The aim is to find the pressure that brings the mean nearest-neighbour distance of Sr3SiSe (P3m1) to 3.07 Å, to within 0.01 Å. Calculations use PET-OMat-S in UPET. Any run has to use one of 0, 1, 2 and 4 GPa.

A first run at 0 GPa returns 3.12 Å. Next comes 1 GPa, chosen because pressure usually brings the atoms closer together and the value so far is too high. This run gives 3.11 Å. A straight line through the last two runs reaches the target at about 5.0 GPa. The nearest available setting is 4 GPa, which gives 3.07 Å. That is close enough to the target of 3.07 Å, and the search stops here.